Setting the density of TiMoCN (Cm) through the biaxial strain in the (001) plane

At what biaxial strain in the (001) plane does the density of TiMoCN (Cm) reach 6.776 g/cm³, to within 0.020 g/cm³? This is answered with a series of PBEsol calculations in VASP. No intermediate settings are available, as runs are limited to -3.6, -2.4, -1.2 and 0 %.

A first calculation at 0 % returns 6.652 g/cm³. At this point the result is too low. It is known that stretching a crystal usually lowers its density, so the search moves to -2.4 %, obtaining 6.890 g/cm³.

A straight line through the last two runs reaches the target at about -1.3 %. The nearest available setting is -1.2 %, which gives 6.771 g/cm³. That is within the tolerance of the target value, and no further runs are needed.